This workflow searches 16 crystals of space group R3 for one whose band gap equals 1.4 eV to within 0.2 eV, calculating candidates one after another with HSE06 in VASP. Before these calculations, the crystal structures had been relaxed with a different method, PBEsol.

The table below gives the mean atomic mass of each candidate, which is available before the search begins.

```
candidate   mean atomic mass (u)
Na2BiSbO6                     47
Li2BiPO6                      35
Li2BiAsO6                     39
AlIn3O6                       47
Mg2VBO6                       21
LaScAlBiO6                    52
Zn2SiSnO6                     37
Li2ZrMoO6                     30
Ru3MoGe4                      86
GaFe3O6                       33
Li2VBiO6                      37
LuYAl2O6                      41
TiCdSb2S6                     60
Li7BiO6                       25
Li2BiSbO6                     44
YAl3O6                        27
```

The choice is guided by earlier results for crystals of space group R3, where the band gap is mostly smaller when the mean atomic mass is higher.

Beginning with LaScAlBiO6, the workflow obtains a band gap of 4.2 eV.

This is too high, so the next candidate should have a higher mean atomic mass. The choice is Ru3MoGe4, whose mean atomic mass is 86 u, and it gives 0.0 eV.

With the last result too low, TiCdSb2S6 is chosen next for its lower mean atomic mass of 60 u. Its calculation gives 1.4 eV.

With this value the crystal meets the requirement, and no further candidates need to be calculated.